# Among crystals of space group I4_1/amd, a crystal with the wanted elastic constant C11

The question for this entry: which of 10 crystals of space group I4_1/amd has an elastic constant C11 of 378.12 GPa, within 9.00 GPa? We calculate the elastic constant C11 with PBEsol in GPAW, one candidate at a time.

The table below lists the formation energy of each candidate, taken from earlier calculations.

| candidate | formation energy (eV/atom) |
|---|---|
| ZrO2 | −3.50 |
| HfO2 | −3.52 |
| ZrSiS4 | −1.08 |
| NaReO4 | −1.82 |
| Si2Ge | 0.02 |
| TiO2 | −3.11 |
| HfGeO4 | −2.62 |
| InPO4 | −2.01 |
| SnO2 | −1.69 |
| BSbO4 | −1.74 |

Earlier results tell us that for crystals of space group I4_1/amd, the elastic constant C11 is mostly lower when the formation energy is higher. That guides the choice here. First up is InPO4, with a result of 235.44 GPa. Below target, so we go to TiO2, whose formation energy is lower at −3.11 eV/atom. Result: 359.67 GPa. The linear estimate says a formation energy of about −3.27 eV/atom. We pick ZrO2, whose formation energy of −3.50 eV/atom is the closest available, and obtain 330.41 GPa. With ZrO2 we went further from the target instead of closer. The formation energy clearly does not decide everything, but we continue. Since we fell short, we look for a lower formation energy. HfO2, at −3.52 eV/atom, gives 375.96 GPa. That is within the tolerance, so this is the crystal we were looking for.